**Finding the biaxial strain in the (001) plane that gives ScInCu2O4 (C2/m) the minimum direct gap I want**

The aim is to locate the biaxial strain in the (001) plane for which the minimum direct gap of ScInCu2O4 (C2/m) comes to 1.283 eV within 0.010 eV, using PBEsol in the unnamed plane-wave code. Keep in mind that the available settings are limited to -2.25, -1.5, -0.75 and 0 %.

The search begins at 0 %, which gives 1.260 eV. The first run used the setting at the very end of the range, and its result was too low, so the search continued with the settings on the only side left, beginning with -0.75 %. It gave 1.312 eV. The search ends without a match. Between -0.75 % and 0 %, two adjacent settings, the result passes through 1.283 eV, but neither falls within the tolerance. The nearer of the two is 0 %, giving 1.260 eV, and a linear estimate places the target near -0.33 %.